The strain normal to the plane of SiSe2 (C2) as a function of biaxial strain in the (001) plane

The target is a strain normal to the plane of 0.4 % for SiSe2 (C2), within 0.1 %. We calculate with PET-OMAD-S in UPET 0.3.1 to locate the biaxial strain in the (001) plane that gives it. Runs are available at -2, -1, +1 and +2 % and at no other setting.

At +2 %, the first calculation yields -1.0 %.

It is known that a crystal that is stretched in a plane usually gets thinner across it. As the present result is too low, the search continues with -1 % and finds 0.5 %.

The result lies within the tolerance, which ends the search after two runs.

Interpolating between the runs, we expect exactly 0.4 % at about -0.80 %.